**Setting the biaxial strain in the (0001) plane for a target in-plane stress in Si3Ge (P3m1)**

We look for the biaxial strain in the (0001) plane that gives Si3Ge (P3m1) an in-plane stress of −2.8 GPa, within 0.3 GPa, using CHGNet 0.3.0 calculations in the chgnet package. The available runs cover -3, -1.5, +1.5 and +3 % and nothing in between.

We start at +3 % and obtain 2.3 GPa. It is known that more stretching needs more tensile stress. With the current value too high, the search moves to +1.5 % and obtains 1.3 GPa. A linear estimate from the last two results points to about −4.7 %. We run the nearest available setting, −3 %, and get −3.5 GPa. Since the target falls between the values at −3 % and +1.5 %, we try −1.5 %, which sits between them, and get −1.9 GPa. Between −3 % and −1.5 %, neighbours among the available settings, the results bracket the target of −2.8 GPa without either landing inside the tolerance. −3 % comes closest, at −3.5 GPa. Linear interpolation places the target at about −2.3 %.